# Finding the biaxial strain in the (001) plane that gives PbTiO3 (I4/m) the wanted volume per atom

For PbTiO3 (I4/m), we search for the biaxial strain in the (001) plane that gives a volume per atom of 14.718 Å³, with a tolerance of 0.040 Å³. The calculations use PBEsol in Quantum ESPRESSO. Runs can only be done at the following settings: 0, +1.2, +2.4 and +3.6 %.

The first run, at 0 %, gives 14.473 Å³. The result so far is too low. Since stretching a crystal usually gives it more volume, the next run uses +1.2 %, which gives 14.733 Å³. This value is close enough to the target, and we stop after two runs. For the record, interpolation between runs gives about +1.13 % for exactly 14.718 Å³.